**A target minimum direct gap sought across crystals that contain oxygen**

This entry documents a search among 14 crystals that contain oxygen for a minimum direct gap of 2.909 eV (tolerance 0.200 eV), evaluating candidates individually with MS2 in GPAW. Listed below is the mean atomic mass of each candidate, which is known beforehand.

| candidate | mean atomic mass (u) |
|---|---|
| MgO (rock salt) | 20.2 |
| SiGeO4 (F-43m) | 27.5 |
| SrSnO3 (cubic perovskite) | 50.9 |
| LiLuO2 (I4_1/amd) | 53.5 |
| SiO2 (P3_221) | 20.0 |
| SnSiO4 (Cmmm) | 35.1 |
| SiGe2SnO8 (P-1) | 35.0 |
| LiO (P6_3/mmc) | 11.5 |
| CaTiSO2 (P4/mmm) | 30.4 |
| GaCuO2 (P6_3/mmc) | 41.3 |
| Y2ScAlO6 (P-6m2) | 34.6 |
| BAsO4 (I-4) | 25.0 |
| ScAgO2 (R-3m) | 46.2 |
| LiBiO2 (I4_1/amd) | 62.0 |

In earlier results for crystals that contain oxygen, the minimum direct gap was mostly smaller when the mean atomic mass was higher. This tendency is used to select among the candidates.

For BAsO4, the first crystal calculated, the minimum direct gap is 5.401 eV. As the result exceeds the target, the next candidate should have a higher mean atomic mass. SrSnO3, with 50.9 u, yields 2.677 eV. A linear estimate from the last two results places the target near a mean atomic mass of 48.7 u. The closest remaining candidate is ScAgO2, at 46.2 u, which yields 2.800 eV. This value lies within the tolerance, which identifies the crystal sought. The search stops after three runs.